I searched for the biaxial strain in the (0001) plane at which the density of VSnSe4 (P3m1) comes to 6.00 g/cm³, with a tolerance of 0.01 g/cm³, running PBE+D3(BJ) in VASP 6.6.1. My runs are limited to -3, -2, -1 and 0 %, with nothing in between.

I started at 0 % and got 5.94 g/cm³. At this point the value is too low. Since stretching a crystal usually lowers its density, I moved to −2 %, which gave 6.05 g/cm³. Linearly, the last two runs point to about −1.1 %. I used −1 %, the nearest available setting, which comes out at 6.00 g/cm³. That meets the target within the tolerance, after three runs.